**Matching of a target band gap within a set of crystals that contain scandium**

The task is to identify which of 12 crystals that contain scandium has a band gap of 1.679 eV within 0.100 eV. Candidates are calculated one after another with PW91, using Quantum ESPRESSO. All calculations were performed on structures previously relaxed with PBEsol.

The following table gives the known mean atomic mass of each candidate.

```
candidate,structure,mean atomic mass (u)
ScBN2,R3m,21
Sc2O3,P-3m1,28
YSc3Al3In2N9,P31m,37
ScInN2,R3m,47
ScBiTeO2,I4mm,83
ScAlInN3,P3m1,38
ScGaN2,P3m1,36
KScTi2O6,I-42m,28
MgScAg2,Heusler,71
ScP,rock salt,38
Sc3In2N5,I4/mmm,43
ScAlIn2O6,R3,40
```

Earlier results for crystals that contain scandium show that those with a higher mean atomic mass mostly have a smaller band gap. This was used to guide the choice of candidates. The calculation for Sc3In2N5, chosen as the first candidate, gives 0.428 eV. With the result below the target, Sc2O3 is selected next for its lower mean atomic mass of 28 u. This yields 3.498 eV. Assuming a linear relation between the last two points, the target corresponds to a mean atomic mass of roughly 37 u. Among the candidates left, YSc3Al3In2N9 is closest at 37 u, and it yields 1.637 eV. This crystal is thus the one sought, and no further candidates were calculated. In total, three runs were made.